# Target band gap in crystals of four elements

Which of 11 crystals of four elements has a band gap of 0.824 eV, within 0.080 eV? We calculate the band gap for one candidate at a time with RPBE+D3 in VASP.

Earlier calculations provide the formation energy for all candidates, as listed here.

```
candidate,formation energy (eV/atom)
Bi2TeSeS (Pm),-0.33
Cu2ZnSnSe4 (I-4),-0.39
In6Sb3AsP2 (P31m),-0.14
AlGaCdTe4 (I-4),-0.43
AlGaIn2S6 (P-6m2),-0.69
ZnCdGeS4 (Imma),-0.45
MgZn2CdS4 (Pm),-0.93
Mg2Zn4Te3Se3 (P3m1),-0.67
Si2GeSnO8 (P1),-2.03
MgZn2CdTe4 (Pm),-0.49
ZnCdSn2O6 (R3),-1.49
```

For crystals of four elements, earlier results link the two properties. Those with a higher formation energy mostly have a smaller band gap. The next candidate is chosen on this basis.

We start with In6Sb3AsP2. It gives 0.000 eV. This falls short. The next candidate, Mg2Zn4Te3Se3, has a lower formation energy of -0.67 eV/atom. Its result is 0.800 eV. This crystal meets the target of 0.824 eV. The search ends here.